# How the pressure can be chosen to give AlCuI3Br (Cm) a required band gap

This section shows how the pressure needed for a band gap of 0.538 eV in AlCuI3Br (Cm) can be found by calculation. We accept a deviation of 0.006 eV and use PBE+D3(BJ) in VASP. In the present case, a calculation can be run at 0, 0.5, 1 and 1.5 GPa only.

To begin with, we try 0 GPa, and the result is 0.618 eV. Since the first run sat at the edge of the available settings and its value was too high, the remaining settings all lie on one side. Of these, 0.5 GPa is tried next and gives 0.574 eV.

Assuming a straight line through the two most recent points, we expect the target at about 0.91 GPa. The run at 1 GPa, the nearest available setting, gives 0.534 eV. The value agrees with the target of 0.538 eV within the tolerance, which concludes the search after three runs.